This section identifies which of 16 crystals that contain germanium reaches a minimum direct gap of 3.977 eV to within 0.200 eV. Each candidate is calculated in turn with SCAN in VASP. All structures used here were relaxed beforehand with PBE. The candidates and their known mean atomic mass are as follows.

```
candidate  structure  mean atomic mass (u)
GeSnTeS          R3m                  87.8
GeSnO4          P2/c                  42.6
SiGeO4          P2_1                  27.5
GeTe             R3m                 100.1
Si2GeSnO8       P2/m                  31.3
Ti3GeO8         Cmmm                  28.7
Si4GeC5          R3m                  24.5
Ge3SnO8         Pmmm                  38.7
SiGeN2O           Cm                  28.9
Ge3Se2O4          C2                  48.9
MgGeP2         I-42d                  39.7
Ga2SiGeO7         Cm                  32.0
Zr2HfGeO8         P1                  46.8
Si2GeSnO8       Cmmm                  31.3
Si2Ge3           R3m                  54.8
Si6GeSn          R3m                  45.0
```

For crystals that contain germanium, earlier results indicate that the minimum direct gap is mostly smaller where the mean atomic mass is higher. This trend guides the search.

1. The calculation begins with GeSnO4 and yields 1.712 eV.
2. To raise the result, we select SiGeO4, with a lower mean atomic mass of 27.5 u. Its value is 4.503 eV.
3. Since the result exceeds the target, the next candidate has a higher mean atomic mass. This is Ge3SnO8 (38.7 u), which gives 1.233 eV.
4. A straight line through the two most recent results meets the target at a mean atomic mass near 29.3 u. The nearest remaining candidate, SiGeN2O with 28.9 u, gives 3.860 eV.

The search is thus complete after four runs, with this crystal as the result.